Using Quantum ESPRESSO with rev-vdW-DF2, 12 point defects in crystals that contain selenium are screened one at a time for a change in volume per atom of -6.24 %, within 0.40 %. From earlier calculations, the distance to the site's neighbours of each candidate is:

| candidate | crystal structure | defect | mean distance to neighbours (Å) |
|---|---|---|---|
| WMoTe3Se | P3m1 | Nb-doped, cell of 24 atoms | 2.69 |
| SnSeS | P3m1 | 25% Al | 2.48 |
| Ge4TeSe2S | Pm | 25% Ga | 2.77 |
| Mo4Te6SeS | Pm | In-doped, cell of 24 atoms | 2.98 |
| Ge8Se7S | Pm | 7.14% Br | 2.91 |
| TiMoSe4 | P-6m2 | 25% Nb | 2.58 |
| TaMoTe2Se2 | P3m1 | 25% Bi, +1.2% biaxial strain in the (0001) plane | 2.97 |
| W3MoSe7S | P3m1 | 11.1% Bi | 2.78 |
| Mo2Te3Se | P3m1 | As-doped, cell of 24 atoms | 2.55 |
| TiTeSe | P-6m2 | 25% Nb | 2.64 |
| Ge4Se3S | Pm | 12.5% Sb | 2.81 |
| PdPtSe4 | P2_1/c | P-doped, cell of 24 atoms | 2.37 |

Within point defects in crystals that contain selenium, the distance to the site's neighbours and the change in volume per atom have tended to rise together: those with a larger distance to the site's neighbours mostly have a larger change in volume per atom. This informs the choice.

The first candidate is P-doped PdPtSe4, and its change in volume per atom comes out as -6.74 %.

Next, SnSeS with 25% Al, picked for its larger distance to the site's neighbours of 2.48 Å because the last value was too low. It returns -6.04 %.

Since this crystal fits, the search stops after two runs.